Among 11 crystals of space group I-4, one with an elastic constant C11 of 88 GPa, within 10 GPa, is sought. Calculations use MACE-MPA-0 in MACE, one candidate per run.

Known formation energies of the candidates, from earlier calculations, are as follows.

| candidate | formation energy (eV/atom) |
|---|---|
| MgZnSn2Sb4 | -0.089 |
| Zn4BeSe5 | -0.735 |
| Zr2HfNbO8 | -3.303 |
| MgZnPb2Sb4 | 0.034 |
| MgAg2SiSe4 | -0.532 |
| Ta5Nb5Si6 | -0.665 |
| AlCdCuHgSe4 | -0.527 |
| ZrHfSiGeSe8 | -0.648 |
| LuHf2TaO8 | -3.543 |
| ScAlIn2N4 | -0.719 |
| Zr2HfSiO8 | -3.395 |

The choice of candidate follows a trend seen in earlier results for crystals of space group I-4. There, a higher formation energy mostly comes with a lower elastic constant C11.

The first candidate is MgZnPb2Sb4, with an elastic constant C11 of 47 GPa.

To raise the value, a crystal with a lower formation energy is taken: AlCdCuHgSe4, at -0.527 eV/atom. Its result is 64 GPa.

Since the value falls short of the target, Zn4BeSe5 is chosen next for its lower formation energy of -0.735 eV/atom. Result: 95 GPa.

The target of 88 GPa is met by this crystal, and the search stops here.